We want a crystal with an elastic constant C12 of 166 GPa, to within 4 GPa, from a list of 9 crystals that contain oxygen. The calculations, with PET-OMat-S in UPET 0.3.1, go one candidate at a time.

The table below gives the volume per atom for each candidate, taken from earlier calculations.

```
candidate                  volume per atom (Å³)
CdCo2O3 (I-4m2)                          13.689
Sr2HfPbO6 (P4/mmm)                       14.880
MgCd3Co2O6 (P31m)                        14.559
CuO (rock salt)                           9.557
LaTi2PbO6 (R32)                          12.518
CdSnSeO2 (P4/mmm)                        18.302
RuPbO3 (cubic perovskite)                12.707
HfNi2SnO6 (R3)                           11.518
InFe3O6 (R3)                             11.212
```

Previous results for crystals that contain oxygen point to a pattern. Those with a larger volume per atom tend to have a lower elastic constant C12, and this pattern steers the search.

Starting with InFe3O6, we find an elastic constant C12 of 142 GPa. The last result lies below the target, which calls for a smaller volume per atom. The candidate CuO, at 9.557 Å³, yields 166 GPa. With this, the target of 166 GPa is met within the tolerance, and the search among the crystals is over.